### Which of the crystals that contain magnesium has the wanted minimum direct gap

The task is to find, among 11 crystals that contain magnesium, one with a minimum direct gap of 3.38 eV, within 0.20 eV. Candidates are calculated one by one with r2SCAN in VASP 6.6.1. These calculations start from structures already relaxed with PBE.

Already known for all candidates is the mean atomic mass, listed here:

```
candidate    structure  mean atomic mass (u)
Mg8SeS7           P3m1                    31
MgZn4Cd3O8        P3m1                    47
Mg2SnO4           Pbam                    33
CaMgF4          Pmn2_1                    23
MgZnF4         P-42_1m                    28
MgZnSn2O6       Pmc2_1                    42
MgZn2CdO4         P3m1                    41
MgCdO2          P4/mmm                    42
Mg3Zn2Cd3O8       Pmm2                    42
Mg3CdTe4         P-43m                    87
MgZrO3             R3c                    33
```

The choice is guided by earlier results. For crystals that contain magnesium, a higher mean atomic mass mostly means a smaller minimum direct gap.

The first candidate is Mg3Zn2Cd3O8. Its minimum direct gap comes out at 1.47 eV.

Since the result is too low, the next choice is MgZnF4, with a lower mean atomic mass of 28 u. The calculation gives 5.72 eV.

Above target. We move to a higher mean atomic mass and calculate MgZn2CdO4, at 41 u. This gives 0.80 eV.

The value falls short. A lower mean atomic mass should help, so Mg8SeS7 (31 u) is next. It gives 3.25 eV.

This crystal is the one we were looking for. The search ends after four runs.